# Search over biaxial strain in the (100) plane for a target density of PbZrO3 (P4mm)

This search looks for the biaxial strain in the (100) plane that gives PbZrO3 (P4mm) a density of 7.596 g/cm³ ± 0.010 g/cm³. The runs are made with PBE in SIESTA 5.4.2. Results can be obtained at -1.5, -0.75, 0, +0.75 and +1.5 % only.

The first run, at -1.5 %, gives 7.854 g/cm³. So far the value is too high. It is known that stretching a crystal usually lowers its density. This points to 0 % as the next setting. The result is 7.700 g/cm³. Joined by a straight line, the last two runs reach the target at about +1.01 %. So the next run is at +0.75 %, the nearest setting available. It gives 7.623 g/cm³. The result is still short of the target, though it moved the right way. The next run, at +1.5 %, gives 7.550 g/cm³. The target 7.596 g/cm³ is bracketed by two neighbouring settings, +0.75 % and +1.5 %. Both results lie outside the tolerance. So no setting is found. The closest is +0.75 %, which gives 7.623 g/cm³. Linear interpolation suggests about +1.03 %.